### Screening crystals of four elements for a chosen formation energy

Which of 13 crystals of four elements has a formation energy of -1.88 eV/atom, within 0.09 eV/atom? We calculate the formation energy one candidate at a time with SevenNet-l3i5 in SevenNet. For all candidates, the mean atomic mass is known in advance:

```json
[
  {"candidate": "K2TaNbO6", "structure": "Amm2", "mean atomic mass (u)": 44.80},
  {"candidate": "YAl2BiO6", "structure": "I-42m", "mean atomic mass (u)": 44.78},
  {"candidate": "GaIn2SbP2", "structure": "P3m1", "mean atomic mass (u)": 80.51},
  {"candidate": "HfMoCN", "structure": "P4/mmm", "mean atomic mass (u)": 75.11},
  {"candidate": "Zr2GeSnO8", "structure": "Immm", "mean atomic mass (u)": 41.81},
  {"candidate": "LaInCu2O4", "structure": "C2/m", "mean atomic mass (u)": 55.60},
  {"candidate": "GaPb2BiO6", "structure": "Fm-3m", "mean atomic mass (u)": 78.91},
  {"candidate": "AlCuPtRu2", "structure": "I4mm", "mean atomic mass (u)": 97.55},
  {"candidate": "BaLaRu2O6", "structure": "Fm-3m", "mean atomic mass (u)": 57.44},
  {"candidate": "Sc2ZnGeN4", "structure": "P-6m2", "mean atomic mass (u)": 35.49},
  {"candidate": "Hf2Nb2Si3Ge", "structure": "Pm", "mean atomic mass (u)": 87.46},
  {"candidate": "ZrSnPb2O6", "structure": "P4mm", "mean atomic mass (u)": 72.03},
  {"candidate": "ScGa2InO6", "structure": "P-3m1", "mean atomic mass (u)": 39.52}
]
```

We use a trend from earlier results for crystals of four elements: where the mean atomic mass is higher, the formation energy is mostly higher.

1. First candidate: Hf2Nb2Si3Ge, with -0.66 eV/atom.
2. Above target. BaLaRu2O6 has a lower mean atomic mass, 57.44 u, and gives -1.84 eV/atom.

This is the crystal we wanted. We stop here.